### Looking through crystals that contain germanium for a suitable bulk modulus

There are 9 crystals that contain germanium to choose from, and the one wanted has a bulk modulus of 226 GPa, to within 7 GPa. Its bulk modulus is found by calculations with LAK in VASP, done for one candidate after another. The table below lists the mean nearest-neighbour distance of each candidate, taken from earlier calculations.

<table>
<tr><th>candidate</th><th>mean nearest-neighbour distance (Å)</th></tr>
<tr><td>GeTe (NiAs type)</td><td>3.0781</td></tr>
<tr><td>HfSi2GeO8 (Immm)</td><td>1.8292</td></tr>
<tr><td>SiGe (R-3m)</td><td>2.4175</td></tr>
<tr><td>TiGeO3 (cubic perovskite)</td><td>2.1119</td></tr>
<tr><td>Si3Ge (P-4m2)</td><td>2.3869</td></tr>
<tr><td>GeTe (rock salt)</td><td>3.0545</td></tr>
<tr><td>Zr3GeO8 (P-43m)</td><td>1.9814</td></tr>
<tr><td>ZrGeO3 (cubic perovskite)</td><td>2.2472</td></tr>
<tr><td>SiGe (zinc blende)</td><td>2.4322</td></tr>
</table>

For crystals that contain germanium, previous calculations suggest that a larger mean nearest-neighbour distance usually goes together with a smaller value of the bulk modulus. The search made use of this trend.

HfSi2GeO8 is calculated first, with a result of 266 GPa.

The result lies above the target, so Zr3GeO8 is tried next, as its mean nearest-neighbour distance is larger (1.9814 Å). It gives 228 GPa.

The search is complete: Zr3GeO8 gives 228 GPa, after two runs in total.